## Crystals of space group Im-3: selection by formation energy

The search covers 12 crystals of space group Im-3 and seeks a formation energy of −1.934 eV/atom, within 0.080 eV/atom. Each step is one PBE calculation in VASP.

Table: mean nearest-neighbour distance for each candidate, from earlier calculations.

```
candidate	mean nearest-neighbour distance (Å)
CaV4Mn3O12	2.0039
LaRu4P12	2.3659
NaFe4Sb12	2.6109
CaV4Cu3O12	1.9698
SrV4Mn3O12	2.0113
LaOs4Sb12	2.7012
LaRu4Sb12	2.6901
SrCu3Ru4O12	1.9946
BaFe4Sb12	2.6296
CoP3	2.2224
CaCu3Sn4O12	2.0517
TaAl12	2.7772
```

Since earlier results for crystals of space group Im-3 mostly pair a larger mean nearest-neighbour distance with a higher formation energy, the search is guided by the mean nearest-neighbour distance. For TaAl12, the first candidate, the formation energy is −0.062 eV/atom. The value exceeds the target, so the choice moves to a smaller mean nearest-neighbour distance. CaCu3Sn4O12 (2.0517 Å) gives −1.423 eV/atom. To lower the result, the next crystal has a smaller mean nearest-neighbour distance: CaV4Cu3O12, 1.9698 Å, giving −1.964 eV/atom. This is the crystal sought, and the search stops here after three runs.